At which biaxial strain in the plane normal to [111] does the volume per atom of Mg2Sn (Fm-3m) reach 25.8 Å³, within 0.1 Å³? I answer this with PBE calculations in the unnamed code. You can choose among -2.5, -1.67, 0, +0.42, +0.83 and +1.25 %, since these are the settings at which runs can be done.

I start at 0 % and get 26.4 Å³.

The current result is too high. I use the fact that stretching a crystal usually gives it more volume to choose the side, and run -2.5 %. The result is 25.4 Å³.

I fit a straight line to the last two runs and read off about -1.50 %. The run at -1.67 %, the nearest available setting, gives 25.8 Å³.

With 25.8 Å³ at -1.67 %, I have reached 25.8 Å³ within the tolerance, after three runs.